Which of the crystals that contain aluminium has the wanted elastic constant C12

I am looking for a crystal among 17 crystals that contain aluminium whose elastic constant C12 is 90.9 GPa, within 6.0 GPa. Each candidate is calculated in turn with PET-OMAD-S in UPET 0.3.1. The volume per atom of each candidate is known from earlier calculations and is listed below.

```
candidate      structure  volume per atom (Å³)
Ba2NbAlO6          Fm-3m                 12.55
Hf2AlC              R-3m                 16.29
TiAl3C3         P6_3/mmc                 10.88
AlIn5Sb4P2          P3m1                 30.35
AlGaRu2          Heusler                 13.24
AlCuRu              I4mm                 12.76
AlGa2As2P           P3m1                 21.90
Al7As5P2             R3m                 22.16
AlIn4Sb4As          R-3m                 25.55
Al7Si             P4/mmm                 15.82
AlGaRu2           P4/mmm                 13.24
Al3PN2             I-4m2                 13.20
Al2CuAu            P-3m1                 16.51
AlInPt      half-Heusler                 19.49
Hf5NbAl2C4          P3m1                 14.68
Al2Ru3Mo3            R32                 14.31
Al3Ni              P-6m2                 14.19
```

For crystals that contain aluminium, earlier results suggest that a larger volume per atom mostly goes with a lower elastic constant C12, and the choice of candidates follows this. I start with AlIn4Sb4As, which gives 33.5 GPa. Below target. The next choice is AlInPt, with a smaller volume per atom of 19.49 Å³, giving 94.3 GPa. That matches the target of 90.9 GPa, and the search stops after two runs.